**Tuning the volume per atom of HfSiSn2O8 (Cmmm) through the biaxial strain in the (001) plane**

The task is to determine the biaxial strain in the (001) plane that brings the volume per atom of HfSiSn2O8 (Cmmm) to 12.07 Å³ ± 0.04 Å³, by calculations with PBE in SIESTA. Results can be obtained at -1.5, 0, +1.5 and +3 %, but not at intermediate settings.

The first run, at 0 %, gives 11.56 Å³.

So far the result is too low. It is known that stretching a crystal usually gives it more volume. The search therefore moves to +3 %, which gives 12.06 Å³. This meets the tolerance. The search is complete.